## The pressure at which MnPSe3 (R-3) reaches the wanted minimum direct gap

I looked for the pressure at which MnPSe3 (R-3) has a minimum direct gap of 1.59 eV, within 0.03 eV. The runs used HSE06 in VASP 6.6.1. Before these runs, the structures were relaxed with a different method, rev-vdW-DF2. The calculations can only be done at 0, 2, 4 and 8 GPa, so those are the values to pick from.

I began with a run at 0 GPa. It came out at 2.20 eV. My first run was at an end of the range. The value came out too high. That leaves settings on one side only, so I moved to 2 GPa. It gives 2.06 eV. A straight line through the two latest results hits the target near 8.7 GPa. The nearest setting is 8 GPa, and there the result was 1.58 eV. So 8 GPa does it, with 1.58 eV. In total I needed three runs.